**The minimum direct gap across crystals that contain potassium: a search for one value**

Using PBEsol in GPAW, we calculate the minimum direct gap of 10 crystals that contain potassium one at a time until one reaches 2.67 eV, within 0.09 eV. Previous calculations supply the mean nearest-neighbour distance for all candidates, which the table shows.

| candidate | structure | mean nearest-neighbour distance (Å) |
|---|---|---|
| K4BeSb2 | R-3m | 2.988 |
| KAsCO | R3m | 1.763 |
| RbKCa2F6 | Fm-3m | 2.395 |
| K2PdCl4 | P4/mmm | 2.554 |
| K2TeCl6 | Fm-3m | 2.754 |
| KTlBr2 | P-3m1 | 3.274 |
| KPO3 | R3m | 1.738 |
| KPbBr3 | cubic perovskite | 3.172 |
| K3Na3Cu6As4 | Cm | 2.680 |
| KHf2BiO6 | P4/mmm | 2.207 |

Earlier results for crystals that contain potassium show that those with a larger mean nearest-neighbour distance mostly have a smaller minimum direct gap. We use this to guide the choice. For K2PdCl4, our first candidate, the minimum direct gap is 1.50 eV. The value is too low. Next comes KHf2BiO6, whose mean nearest-neighbour distance of 2.207 Å is smaller, and it gives 2.71 eV. So this is the crystal we want. The search takes two runs in total.